My aim was to find the strain along [001] under uniaxial stress for which the density of In2Ge2O7 (C2/m) comes to 5.591 g/cm³ with an accuracy of 0.004 g/cm³. I did this with MACE-MPA-0+D3(BJ) in MACE 0.3.16. Runs were possible only at -2.4, -1.2, 0, +1.2 and +2.4 %, so I had to choose from these values.

The first calculation was at 0 %, and the result was 5.549 g/cm³. Because stretching a crystal usually lowers its density, and my value was too low, I tried −2.4 % next and obtained 5.589 g/cm³. That is close enough to the target of 5.591 g/cm³, and the search ended after two runs.